At which biaxial strain in the (0001) plane does the strain normal to the plane of TiCd2SnO6 (R3) come to -0.8 %, within 0.2 %? This is answered with calculations using PBEsol in Quantum ESPRESSO 7.5. The choice is limited to -1.6, -0.8, +0.8 and +1.6 %, because runs were possible only at these settings.

A first run at -0.8 % results in 0.9 %. Up to this point the value was too high. It is known that a crystal that is stretched in a plane usually gets thinner across it, so the search moved to +0.8 % and obtained -0.8 %. This is within the tolerance, so the search ended after two runs.